## Volume per atom of TiPdSn (half-Heusler) as a function of share of Ti replaced by Zr

For TiPdSn (half-Heusler), which share of Ti replaced by Zr gives a volume per atom of 19.65 Å³ within 0.09 Å³? Calculations with r2SCAN in GPAW decide. Restriction: the setting is limited to 0, 25, 50, 75 and 100 %.

First run, at 100 %: 21.41 Å³. Since the first run already sat at an end of the range and came out too high, every remaining candidate lies on one side of it. Next: 50 %. Result: 20.54 Å³.

Not yet at the target, though moving toward it. Run at 25 %: 20.08 Å³. Estimate (straight line, last two runs): 2 %. Available setting closest to it: 0 %, with 19.59 Å³. The result lies within the tolerance around the target 19.65 Å³. The search stops after four runs.